Locating a prescribed surface energy within a set of films that contain gallium

We seek a crystal with a surface energy of 2.09 J/m², within 0.07 J/m², among 13 films that contain gallium. Each candidate is calculated in turn with PET-OMAD-S, using UPET. The table below lists the mean nearest-neighbour distance for each candidate. These values come from earlier calculations.

| candidate | crystal structure | film | mean nearest-neighbour distance (Å) |
|---|---|---|---|
| GaAgTeSe(010) | Cc | 8.6 Å | 2.51 |
| GaIn2Te2Se(11-20) | P3m1 | 6.3 Å | 2.78 |
| Ga5AsP2N2(11-20) | R3m | 7.2 Å | 2.09 |
| AlGaO3(001) | C2/m | 11.0 Å | 1.84 |
| AlGa3AsP3(010) | Cm | 5.9 Å | 2.35 |
| GaAuTeSe(11-20) | R3m | 8.6 Å | 2.47 |
| VGaC2(11-20) | P6_3mc | 6.6 Å | 1.87 |
| ScGaInN3(100) | P2_1/m | 11.1 Å | 2.09 |
| AlGaTlP3(010) | Imm2 | 6.0 Å | 2.40 |
| AlGa2As2P(11-20) | P3m1 | 7.9 Å | 2.39 |
| GaSb(100) | I-4m2 | 16.3 Å | 2.80 |
| Ga2InN3(100) | Cmc2_1 | 14.9 Å | 1.95 |
| Ga6Sb2AsP3(100) | C2 | 18.4 Å | 2.41 |

For films that contain gallium, the surface energy has mostly decreased as the mean nearest-neighbour distance increased in earlier results. The choice of the next candidate follows this pattern.

For the first candidate, VGaC2(11-20), the surface energy is 1.95 J/m². The value falls short of the target, so the search moves to a smaller mean nearest-neighbour distance. The next candidate, AlGaO3(001), has 1.84 Å. It yields 2.09 J/m². This is the crystal that was looked for. No further candidate needs to be examined.